Which biaxial strain in the (001) plane gives Cu2S (Pn-3m) an in-plane stress of -0.193 GPa, within 0.030 GPa? Runs with r2SCAN in GPAW settle this. The available settings are -3, -1.5, +1.5 and +3 %. Runs cannot be performed anywhere else.

A first calculation at +1.5 % yields 0.167 GPa.

So far the result is too high, and more stretching needs more tensile stress. This points to -3 %, where we obtain -0.173 GPa.

The result agrees with the target of -0.193 GPa within the tolerance, so no further runs are needed.